# Target shear modulus among crystals of space group R3

This page records a search among 12 crystals of space group R3 for a shear modulus of 117 GPa, within 4 GPa. Each candidate is calculated in turn with PET-OMat-S in UPET. The volume per atom of each candidate, known from earlier calculations, is listed in the table below.

| candidate | volume per atom (Å³) |
|---|---|
| CrFe3Si4 | 11.3 |
| Li2TaAsO6 | 9.8 |
| MgTiSb2S6 | 22.7 |
| Sc2FeNiO6 | 11.0 |
| Li2NbBiO6 | 11.6 |
| ZrTi2MnO6 | 11.5 |
| Fe4TeS7 | 14.1 |
| Mn3CrGe4 | 13.9 |
| Ca3Si5Ge | 21.8 |
| Ru4SiC3 | 11.9 |
| WGe3Pb3O12 | 18.1 |
| ScTi2BiO6 | 12.0 |

Among crystals of space group R3, a larger volume per atom has mostly been found together with a lower shear modulus in earlier results. The choice of the next candidate was guided by this.

1. The search is started with WGe3Pb3O12. Its shear modulus is found to be 9 GPa.
2. With the result below the target, Li2TaAsO6 is calculated next, as its volume per atom of 9.8 Å³ is smaller. This yields 118 GPa.

The target of 117 GPa is met within the tolerance, so this crystal is the one that was looked for.